Here the target is a minimum direct gap of 0.31 eV, within 0.04 eV. There are 16 crystals of space group P3m1 to choose from. We work through them one at a time with rev-vdW-DF2 in CP2K. Earlier calculations give the mean nearest-neighbour distance of each candidate. They are listed below.

```
candidate   mean nearest-neighbour distance (Å)
Ga3AlAs4                                   2.49
Ag2PbPI                                    2.71
Ag2PbSbI                                   2.92
Sn2Se3S                                    2.74
SrAlSiH                                    2.12
Ag2PbBiI                                   2.99
CdZnS2                                     2.41
B2PN                                       1.70
Ag2PbAsI                                   2.79
ZrSiC2                                     2.00
Hf4Se7S                                    2.66
Al5InAs6                                   2.50
WMoSe2S2                                   2.46
K2Sn2SbP                                   3.01
BaAlSiH                                    2.15
Zn2Cd2SeS3                                 2.46
```

We use a rule from earlier results for crystals of space group P3m1. A larger mean nearest-neighbour distance usually comes with a smaller minimum direct gap. This guides the choice.

Start with Ag2PbAsI. The calculated minimum direct gap is 0.75 eV. A larger mean nearest-neighbour distance should bring the value down. So we try K2Sn2SbP, at 3.01 Å. The result is 0.31 eV. This is the crystal we were looking for.